Finding the biaxial strain in the (001) plane that gives HfO2 (Pca2_1) a chosen mean nearest-neighbour distance

We want the biaxial strain in the (001) plane at which HfO2 (Pca2_1) has a mean nearest-neighbour distance of 2.0407 Å. A deviation of up to 0.0020 Å is acceptable. The calculations use PBEsol in VASP. Runs are available only at -2, -1, 0, +1 and +2 %.

At 0 %, the first run yields 2.0540 Å. At this point the value is too high. A known fact helps here: stretching a crystal usually moves its atoms apart. It points the search toward -1 %. The value for -1 % is 2.0456 Å.

Draw a straight line through the last two results. It meets the target near -1.6 %. We run the nearest setting, -2 %, and get 2.0370 Å. The search ends without a match. Settings -2 % and -1 % sit next to each other. Their results enclose 2.0407 Å. Neither is close enough. The best run is -2 %, giving 2.0370 Å. A linear estimate places the target at about -1.6 %.